Which of 15 crystals that contain lithium has a formation energy of -2.780 eV/atom, within 0.090 eV/atom? The formation energy is calculated for one candidate at a time with r2SCAN in VASP.

From earlier calculations, the candidates have the following mean nearest-neighbour distances.

```json
[
  {"candidate": "LiFeP (P4/nmm)", "mean nearest-neighbour distance (Å)": 2.33},
  {"candidate": "LiSiBS4 (I-4)", "mean nearest-neighbour distance (Å)": 2.03},
  {"candidate": "CsLiNb2O6 (P4/mmm)", "mean nearest-neighbour distance (Å)": 2.18},
  {"candidate": "LiScPb2O6 (P-31m)", "mean nearest-neighbour distance (Å)": 2.09},
  {"candidate": "Li2MoO4 (spinel)", "mean nearest-neighbour distance (Å)": 1.88},
  {"candidate": "LiInGe (half-Heusler)", "mean nearest-neighbour distance (Å)": 2.74},
  {"candidate": "LiNbSe3 (C2/c)", "mean nearest-neighbour distance (Å)": 2.57},
  {"candidate": "Li4ZnP2 (R-3m)", "mean nearest-neighbour distance (Å)": 2.39},
  {"candidate": "LiSbS2 (P3m1)", "mean nearest-neighbour distance (Å)": 2.51},
  {"candidate": "Li2SbAsO6 (R-3)", "mean nearest-neighbour distance (Å)": 1.90},
  {"candidate": "Li2InPb (Heusler)", "mean nearest-neighbour distance (Å)": 2.99},
  {"candidate": "BaCaLi2H6 (Fm-3m)", "mean nearest-neighbour distance (Å)": 2.07},
  {"candidate": "LiAlO2 (P3m1)", "mean nearest-neighbour distance (Å)": 1.77},
  {"candidate": "K3LiO2 (Pn-3m)", "mean nearest-neighbour distance (Å)": 2.65},
  {"candidate": "LiAlAg2 (Pm-3m)", "mean nearest-neighbour distance (Å)": 2.71}
]
```

Earlier results for crystals that contain lithium show that those with a larger mean nearest-neighbour distance mostly have a higher formation energy, which guides the choice of candidates.

The first calculation, of Li2SbAsO6, yields -1.826 eV/atom. Too high, so the search turns to a smaller mean nearest-neighbour distance, choosing LiAlO2 (1.77 Å), which gives -2.751 eV/atom. It is thus the crystal sought, found after two runs.